## Biaxial strain in the (100) plane needed for a chosen volume per atom in Al3Ga3Sb4As2 (Cm)

We look for the biaxial strain in the (100) plane at which Al3Ga3Sb4As2 (Cm) has a volume per atom of 26.13 Å³, within 0.06 Å³. The runs use r2SCAN in VASP. The available settings are -2.4, -1.6, -0.8 and 0 %. No other settings can be run.

First run: -0.8 %, giving 26.60 Å³. So far the result is too high. We know that stretching a crystal usually gives it more volume. This points to -2.4 %, which gives 26.01 Å³. The target lies between the results at -2.4 % and -0.8 %. So we try -1.6 %, between them. It gives 26.30 Å³. Neighbouring settings -2.4 % and -1.6 % bracket the target of 26.13 Å³. Neither result is close enough. The nearer one is -2.4 %, with 26.01 Å³. A straight line between them meets the target at about -2.07 %.